The task is to determine at which biaxial strain in the (110) plane the strain normal to the plane of GaAs (zinc blende) comes to 0.53 % within 0.10 %. Each run is a PBE+D3 calculation in SIESTA. We are restricted to the settings -2, -1, +1 and +2 %, and no other runs can be performed.

We begin at +2 % and obtain -0.95 %. So far the value is too low. Since a crystal that is stretched in a plane usually gets thinner across it, the next setting should lie on the side that corrects this, and we therefore try +1 %, which gives -0.52 %. A straight line through the last two runs reaches the target at about -1.4 %. The nearest available setting is -1 %, and it gives 0.53 %. That is close enough to 0.53 % to meet the tolerance, and the search is therefore finished.